We want the band gap of Cu2ZnSnS4 (I-4) to come to 1.61 eV, within 0.02 eV, and ask which pressure achieves this. The answer comes from HSE06 calculations in VASP. We can carry out runs at 0, 4, 8 and 16 GPa and at no other settings.

The first run, at 0 GPa, gives 1.49 eV. An extreme setting was used first, and it produced a value below what we want. The search can only go one way from there. The next run, with 8 GPa, gives 1.72 eV. The last two points, joined by a straight line, reach the target at about 4.2 GPa. At 4 GPa, the nearest setting, the result is 1.61 eV. That is close enough to the target of 1.61 eV, so we stop.